Target: an effective electron mass of 0.368 mₑ, within 0.020 mₑ, among 10 crystals of space group Cm. Calculations are mBJ in VASP 6.6.1, one candidate per run. Geometries: relaxed earlier with r2SCAN, then kept fixed for these calculations.

Listing the band gap of each candidate, taken from calculations done before:

| candidate | band gap (eV) |
|---|---|
| LaSc5Al2O12 | 5.0 |
| MgZnCdO3 | 2.5 |
| AlGa2Sb3 | 0.9 |
| In4Te5S | 1.2 |
| MgSiGeSnN4 | 1.9 |
| Sc5InN6 | 2.1 |
| Y2AlIn3N6 | 1.4 |
| ZrSnPb2Se6 | 1.2 |
| AlIn3SbAsP2 | 0.9 |
| LuAlGa2O6 | 4.4 |

Earlier results for crystals of space group Cm show that those with a larger band gap mostly have a larger effective electron mass. I use this to choose the next candidate.

1. First run: LaSc5Al2O12, with an effective electron mass of 1.944 mₑ.
2. To bring the value down I chose AlGa2Sb3, whose band gap of 0.9 eV is smaller. Its result is 0.076 mₑ.
3. By a straight line through the last two points, the target lies at a band gap of about 1.5 eV. Of the candidates left, Y2AlIn3N6 is closest with 1.4 eV. It gives 0.165 mₑ.
4. The last two results point, along a straight line, to a band gap near 2.5 eV. I ran MgZnCdO3, whose band gap is 2.5 eV, and got 0.372 mₑ.

This is within tolerance, so the search ends here after four runs.